The task for Sn (diamond) is to find the isotropic strain that brings its shortest interatomic distance to 2.938 Å, within 0.006 Å, using PBE calculations in the unnamed code. Runs can be done at -3, -2, -1.5, -1, -0.5, 0, +0.5, +1, +2, +2.5 and +3 % only.

A first run is made at +3 % and gives 2.969 Å.

Current result is too high, and stretching the lattice lengthens the bonds. That points to +1 %, which comes out at 2.911 Å.

From the last two runs, a linear estimate gives roughly +1.93 %. The closest setting that can be run is +2 %, and it yields 2.940 Å.

That is within tolerance, so the search stops here.